Which of the crystals of space group P-43m has the wanted effective hole mass

The search covers 10 crystals of space group P-43m for an effective hole mass of 0.13 mₑ, within 0.01 mₑ. Each candidate is run separately with PBEsol in VASP 6.6.1. Earlier calculations already provide the minimum direct gaps of the candidates, shown here:

| candidate | minimum direct gap (eV) |
|---|---|
| Zn3BeS4 | 2.77 |
| Mg3Ag2S4 | 1.09 |
| Si3Ge5 | 0.44 |
| Mg3Ag2Se4 | 0.71 |
| Mg3CdTe4 | 1.81 |
| ZnCd3Te4 | 0.75 |
| Zn4TeSe3 | 0.99 |
| Al4As3P | 1.23 |
| LiPF4 | 3.44 |
| Mg3Ag2Te4 | 0.82 |

Earlier results for crystals of space group P-43m show that a larger minimum direct gap mostly goes with a larger effective hole mass, which guides the choice.

First up is Mg3Ag2Se4, at 0.21 mₑ.

To come down, the next choice is Si3Ge5, whose minimum direct gap of 0.44 eV is smaller. It gives 0.13 mₑ.

The result meets the target of 0.13 mₑ, which ends the search with this crystal.